Selecting from crystals of two elements by maximum instantaneous d-shell moment

Which of 12 crystals of two elements has a maximum instantaneous d-shell moment of 0.945 μB, within 0.040 μB? The search answers this by calculating one candidate at a time with PBEsol+DMFT in w2dynamics. The structures used here come from an earlier relaxation with r2SCAN. The DMFT results are for the paramagnetic state at 600 K.

The following table gives the maximum lasting d-shell moment of each candidate. The values come from earlier calculations.

| candidate | max. lasting moment of a d shell (μB) |
|---|---|
| Nb4Al3 (P6/mmm) | 0.2 |
| Ti2Cu3 (I4/mmm) | 0.4 |
| Al2Ni (I4/mcm) | 0.0 |
| VMo2 (I4/mmm) | 0.1 |
| Mn2N (P-31m) | 2.6 |
| VGa (Cmcm) | 0.3 |
| NbO2 (I4_1/a) | 0.0 |
| TiGe (NiAs type) | 0.1 |
| Ta2Mo3 (I4/mmm) | 0.1 |
| Al2Ni (P2_1/m) | 0.0 |
| V3W (Fm-3m) | 0.4 |
| Nb2C (P-31m) | 0.1 |

For crystals of two elements, earlier results link maximum lasting d-shell moment and maximum instantaneous d-shell moment. A higher value of one mostly comes with a higher value of the other. The choice of candidates follows this.

The first run is for Nb2C. It gives 1.691 μB.

This is above the target. The next crystal is Al2Ni (I4/mcm), whose maximum lasting d-shell moment of 0.0 μB is smaller. It gives 0.945 μB.

The tolerance is met. The search ends after two runs.